# Adjusting pressure to bring CsPbI3 (cubic perovskite) to a target mean nearest-neighbour distance

I search for the pressure that gives CsPbI3 (cubic perovskite) a mean nearest-neighbour distance of 3.3015 Å (tolerance 0.0090 Å), calculating with PET-MAD-S 1.6+D3(BJ) in UPET. My calculations are restricted to 0, 1, 2, 3 and 4 GPa, so the answer has to come from those runs.

The first setting I try is 0 GPa. Result: 3.4107 Å. The value so far is too high. Since pressure usually brings the atoms closer together, I moved to 2 GPa, which gives 3.3028 Å. The result matches the target of 3.3015 Å closely enough, so I end the search.